For Mg4Te3Se (P-4m2), a mean nearest-neighbour distance of 2.7508 Å is wanted, within 0.0010 Å. The biaxial strain in the (100) plane that gives it is found from TPSS calculations in VASP. Available settings: -0.75, 0, +0.75 and +1.5 %. No other settings can be run.

The first run is made at +0.75 %. It gives 2.7455 Å. The present value is too low. The side to search is set by a known relation: stretching a crystal usually moves its atoms apart. Accordingly +1.5 % is used. It yields 2.7511 Å. With this, the tolerance is met after two runs. No further runs are made. Interpolated between runs, the exact value 2.7508 Å would lie at about +1.460 %.